## Searching crystals that contain iridium for a wanted density

The question: which of 8 crystals that contain iridium has a density of 16.945 g/cm³, within 0.300 g/cm³? The density is calculated with PBEsol in Quantum ESPRESSO 7.5, one candidate at a time. We already know the mean atomic mass of every candidate. It is listed below:

| candidate | structure | mean atomic mass (u) |
|---|---|---|
| Ir3Ru4 | P3m1 | 140.13 |
| Rh2IrSn | I4/mmm | 129.19 |
| Nb3IrSi4 | Pm | 72.91 |
| LaIr3SiGe | P-6m2 | 136.05 |
| CaIrSi3 | I4mm | 63.31 |
| BaZrIr6Si4 | P6/mmm | 124.52 |
| AlRhIr | P3m1 | 107.37 |
| Sc3IrC4 | Immm | 46.89 |

The trend holds within crystals that contain iridium. Earlier results link a higher mean atomic mass to a higher density in most cases. So the mean atomic mass guides the choice. Starting with LaIr3SiGe, we obtain 13.311 g/cm³. We are below the target. We pick a crystal with a higher mean atomic mass. That is Ir3Ru4, with 140.13 u, and it gives 17.072 g/cm³. This crystal is the one sought. The search took two runs.